Among 12 films with (100) faces that contain sulfur, one with an ionisation energy of 4.869 eV (tolerance 0.070 eV) is sought. The ionisation energy is calculated candidate by candidate using r2SCAN in the unnamed code. Each candidate's band gap is already known from earlier work and is given in the table below.

```
candidate         crystal structure                    film  band gap (eV)
Y10S2O13(100)                     –  11 Å, S at the surface            2.7
SrCu2SiS4(100)                I-42m                  12.3 Å            1.8
MgZn4S5(100)                   Imm2                   5.7 Å            3.1
Mg2ZnCd2S5(100)                Imm2                   4.0 Å            3.0
Lu4S5O(100)                      C2                   4.9 Å            2.6
CuAsS(100)                     Pnma                   5.6 Å            0.5
Zn4TeSe2S(100)                I-42m                  11.4 Å            1.1
LaHS(100)                    P4/nmm                  16.3 Å            0.9
CdHg2Se2S(100)               Cmc2_1                  12.8 Å            1.1
Cd3Hg2SeS4(100)               I-4m2                   8.3 Å            1.3
Cd2SeS(100)                  P4/nmm                   4.0 Å            1.2
Zr5Ti5S2O18(100)                  –  10 Å, S at the surface            2.7
```

The choice is guided by earlier results for films with (100) faces that contain sulfur: in these, the ionisation energy is mostly higher where the band gap is larger.

Starting with Y10S2O13(100), the result is 5.562 eV.

Too high, so SrCu2SiS4(100) is chosen next for its smaller band gap of 1.8 eV. Its result is 4.907 eV.

With this result the crystal sought has been found, and the search ends.